Using GPAW with local orbitals with PBEsol, we calculate the ionisation energy of 9 sheets that contain germanium, one at a time, until one reaches 4.73 eV within 0.03 eV. From earlier calculations, the candidates have the following values of band gap.

| candidate | band gap (eV) |
|---|---|
| Si6GeSn5P12 | 1.36 |
| Si3Ge2SnP6 | 1.61 |
| GeS | 1.31 |
| ZnGeCl6 | 2.60 |
| Ge2SeS | 1.04 |
| Sc2GeTe4 | 0.79 |
| GeSb2Te4 | 0.76 |
| Si3GeSn2P6 | 1.47 |
| GeBi2Te4 | 1.01 |

In earlier results for sheets that contain germanium, candidates with a larger band gap were mostly those with a higher ionisation energy. This informs which one we try next.

1. The first candidate is Si3GeSn2P6, with an ionisation energy of 5.48 eV.
2. The result is above the target. Next is GeBi2Te4, with a smaller band gap of 1.01 eV, giving 4.99 eV.
3. A straight line through the last two results puts the target at a band gap of about 0.77 eV. The closest remaining candidate is GeSb2Te4 (0.76 eV), which gives 4.72 eV.

This crystal fits the search, and no further candidates need to be checked.